This search looks for the shear strain between [100] and [010] at which ZrTi2Pb3O9 (Pm) has a minimum direct gap of 2.658 eV, within 0.006 eV. Each run uses rSCAN in VASP 6.6.1. The input structures had been relaxed with r2SCAN. Runs are available only at 0, +1.5, +3 and +4.5 %.

The search starts at +1.5 %. The result is 2.611 eV.

The result is too low. To learn the direction, a second run is made at +3 %. It gives 2.654 eV. The target of 2.658 eV is reached within the tolerance. The search ends here after two runs.